Out of 8 crystals of space group Pna2_1, we look for one with a band gap of 1.908 eV, within 0.200 eV, and compute the band gap one candidate at a time with r2SCAN in VASP 6.6.1. We don't relax the structures in these runs. That step uses PBE, a different method, and happens first. For each candidate, the mean atomic mass is already known. Here it is:

| candidate | mean atomic mass (u) |
|---|---|
| ZnSiN2 | 30.4 |
| InAlN2 | 42.5 |
| GaInN2 | 53.1 |
| SiO2 | 20.0 |
| TiWC | 81.2 |
| MgSiN2 | 20.1 |
| MgSiSb2 | 74.0 |
| RbAlO2 | 36.1 |

We lean on a trend from earlier results. In crystals of space group Pna2_1, the ones with a higher mean atomic mass mostly show a smaller band gap, and that tells us where to look.

1. We try ZnSiN2 first and find 3.694 eV.
2. Since we're above the target, we try InAlN2, with its higher mean atomic mass of 42.5 u. It gives 1.940 eV.

That matches what we want, so this crystal is our answer.